Calculations with PET-MAD-S 1.6 in UPET determine the biaxial strain in the (11-20) plane that brings the density of BaCu (P6_3/mmc) to 4.712 g/cm³ within 0.010 g/cm³. Runs are possible only at 0, +1.2, +2.4 and +3.6 %.

First run at +2.4 % gives 4.627 g/cm³. 0 % comes next, because the value is too low and stretching a crystal usually lowers its density. It yields 4.790 g/cm³. The last two runs, joined by a straight line, put the target near +1.1 %. At +1.2 %, the closest setting available: 4.713 g/cm³. That matches 4.712 g/cm³ within tolerance, and the search stops here, after three runs.